The question here is which strain along [110] under uniaxial stress gives PbTiO3 (P4mm) a minimum direct gap of 2.603 eV, within 0.020 eV. I calculated it with r2SCAN in VASP. Runs are possible at -0.75, 0, +0.75 and +1.5 % and at no other settings.

First run: 0 %, result 2.922 eV.

That is too high, and one run does not show which way to go, so I tried -0.75 %. It gives 3.082 eV.

By a straight line through the two latest results the target lies at about +1.50 %. At +1.5 %, the closest available, I get 2.615 eV.

This meets the target of 2.603 eV within the tolerance, and I stopped after three runs.